The question is at which biaxial strain in the (001) plane the maximum zone-centre phonon frequency without LO shift of ZnSnP2 (I-42d) reaches 340.16 cm⁻¹, within 0.70 cm⁻¹. I answered it with PBEsol calculations in VASP 6.6.1. We can run the calculations at -1, 0, +1 and +2 % and at no other setting.

At 0 %, the first calculation gives 350.05 cm⁻¹.
That is too high, and one run does not show which way to go, so the second run is at +1 %. It gives 345.33 cm⁻¹.
A linear estimate from the last two points puts the target near +2.1 %. The closest setting that can be run is +2 %, and it gives 340.55 cm⁻¹.
That meets the target within the tolerance, and the search ends there.

Below is each run in turn, in the same order as in the text above.

| strain (%) | max. phonon at Γ, no LO shift (cm⁻¹) |
|---|---|
| 0 | 350.05 |
| 1 | 345.33 |
| 2 | 340.55 |